## Setting the transverse strain of TaNb3N4 (Pm) by variation of strain along [010] under uniaxial stress

Calculations (PET-OMat-S, UPET) are used to find at which strain along [010] under uniaxial stress the transverse strain of TaNb3N4 (Pm) equals 0.213 %, to within 0.040 %. The available settings are limited to -1, -0.5, +0.5 and +1 %.

The first run is made at +1 %. Result: -0.344 %.

The value so far is too low. Since a crystal that is stretched in one direction usually shrinks across it, the next setting was taken on the side this indicates: +0.5 %, which gave -0.165 %.

The linear estimate is about -0.56 %. Nearest setting: -0.5 %. Result: 0.206 %.

This falls within the tolerance, so no further settings were tried.

A record of all runs, in chronological order, is given below.

| strain (%) | transverse strain (%) |
|---|---|
| 1 | -0.344 |
| 0.5 | -0.165 |
| -0.5 | 0.206 |